This search looks for the biaxial strain in the (001) plane that brings the volume per atom of Nb2AlCu (Pmmm) to 15.85 Å³, within 0.03 Å³, using r2SCAN in VASP. Calculations are available at -1, 0, +1 and +2 % and at no other settings.

Starting at 0 %: 15.75 Å³.
Current result too low, and stretching a crystal usually gives it more volume, so the search moves to +2 %. Result: 16.08 Å³.
A straight line through the last two runs reaches the target at about +0.6 %. The nearest available setting is +1 %, which gives 15.92 Å³.
No setting meets the target of 15.85 Å³. The results of 0 % and +1 %, neighbouring settings, lie on either side of it, but neither is within the tolerance. Closest is +1 %, with 15.92 Å³. A straight line between the two results reaches 15.85 Å³ at about +0.6 %.

Runs described so far, listed in the order made:

```
strain (%)  volume per atom (Å³)
0                          15.75
2                          16.08
1                          15.92
```